Using PET-MAD-S 1.6 in UPET 0.3.1, we search for the pressure that gives In3Pd3Sn2 (R3m) a lattice parameter c of 28.6086 Å, within a tolerance of 0.0600 Å. Calculations can be done at 0, 2, 4 and 6 GPa and at no other settings.

Starting at 4 GPa, we obtain 28.9019 Å. We are too high at the moment. Recall that pressure usually shortens the lattice parameters. Following that, we try 6 GPa next, which gives 28.6064 Å. That meets the target, so we stop after two runs.